Screening crystals of four elements for a chosen elastic constant C44

This section searches 14 crystals of four elements for an elastic constant C44 of 142.28 GPa, within 5.00 GPa. Each candidate is calculated in turn with GFN1-xTB in tblite.

The table shows the volume per atom for each candidate. These values were obtained in earlier calculations.

```
candidate	volume per atom (Å³)
LiZr4CuS8 (F-43m)	20.3
TaW2MoS8 (P-6m2)	17.1
Si4GePbN8 (R3m)	10.0
In4As2PN (I-4)	24.2
TiSi4GeN8 (F-43m)	9.3
HfSi4GeN8 (F-43m)	9.9
Si4GeSnC4 (P3m1)	13.4
HfSi4PbN8 (R3m)	10.5
B5SbAs2P2 (R3m)	13.3
Ga2In5As3P4 (R3m)	25.5
Si3Ge3SnC (R3m)	20.3
Al2GaAsP2 (I-4m2)	21.8
GaInAsP (P-4m2)	24.5
In4AsP2N (R3m)	24.4
```

For crystals of four elements, earlier results link volume per atom and elastic constant C44. A higher value of one mostly comes with a lower value of the other. The choice of candidates follows this.

A first calculation for HfSi4GeN8 yields an elastic constant C44 of 121.28 GPa.

The result is too low. So the search turns to a smaller volume per atom. The choice is TiSi4GeN8, at 9.3 Å³. Its result is 145.37 GPa.

The result matches the target of 142.28 GPa within the tolerance. The search ends with this crystal.